## Debye temperature across crystals of space group P1: a screening study

Which of the 11 crystals of space group P1 reaches a Debye temperature of 301 K, within 20 K? To answer this, PET-OMat-S calculations in UPET are run for one candidate at a time. The table below lists the mean nearest-neighbour distance for each candidate, taken from earlier calculations.

\begin{tabular}{lr}
\hline
candidate & mean nearest-neighbour distance (Å) \\
\hline
Zn5CdW2N8 & 1.96 \\
Ta3Nb3P2N4 & 2.28 \\
Zr2HfSi3N8 & 1.81 \\
Si10GeSn8C & 2.38 \\
Al3Co8Si5 & 2.31 \\
AlGa5Sb2As4 & 2.52 \\
In12Bi2SbAs3P6 & 2.64 \\
Mg4Si3GeN8 & 1.84 \\
Al8AgAu4Pt3 & 2.55 \\
MgZn3Si4N8 & 1.83 \\
Al2GaInSb4 & 2.72 \\
\hline
\end{tabular}

Guiding the choice is a trend seen in earlier results for crystals of space group P1, where a larger mean nearest-neighbour distance mostly goes with a lower Debye temperature.

First in line is Al8AgAu4Pt3, whose Debye temperature is 247 K. Too low. Next comes Si10GeSn8C, whose mean nearest-neighbour distance is smaller, at 2.38 Å, and its result is 314 K. That value lies close enough to 301 K, and this crystal ends the search after two runs.